### Shear strain between [0001] and [11-20] and the minimum direct gap of ScAlN2 (R-3m)

The aim was to find the shear strain between [0001] and [11-20] at which the minimum direct gap of ScAlN2 (R-3m) reached 2.42 eV, within 0.01 eV. Each run was a PBEsol calculation in VASP. The settings open to the runs were limited to 0, +1.12, +2.25 and +3.38 %.

The first run, at 0 %, gave 2.48 eV. Because the first run had already used an extreme setting and its value was too high, the search could only move in one direction. The next run used +1.12 %, which gave 2.45 eV. A straight line through the last two runs reached the target at about +2.2 %. The nearest available setting was +2.25 %, which gave 2.42 eV. This met the target within the tolerance. In all, three runs were made.